We search for the pressure that gives Mg2CdFeO4 (P4/mmm) a mean nearest-neighbour distance of 2.1486 Å within 0.0020 Å. The mean nearest-neighbour distance is calculated with SevenNet-l3i5 in SevenNet. Only the settings 0, 2.5, 5, 7.5 and 10 GPa are available for calculation.

The first run, at 7.5 GPa, gives 2.1136 Å. The search has so far given a value that is too low. We used the fact that pressure usually brings the atoms closer together to choose the next setting. That setting is 5 GPa. The result is 2.1243 Å. From a straight line through the last two results, the target lies at about -0.7 GPa. The next run is at 0 GPa and gives 2.1489 Å. The target is met within the tolerance. The search ends with this run.